This search concerns Al3Ni2Ru (Cmmm). We want its volume per atom to come to 13.1 Å³, within 0.1 Å³, by choosing the share of Ni replaced by Pt. Each setting is calculated with r2SCAN in VASP 6.6.1. Only a fixed set of settings is available. These are 0, 25, 50, 75 and 100 %.

We begin with 25 %. This gives 12.7 Å³. Too low so far. A single run cannot show the direction. We therefore try 0 %, which gives 12.3 Å³. The last two runs give a linear estimate of about 50 %. The nearest available setting is 50 %. There we get 13.1 Å³. The result agrees with 13.1 Å³ within the tolerance. The search ends after three runs.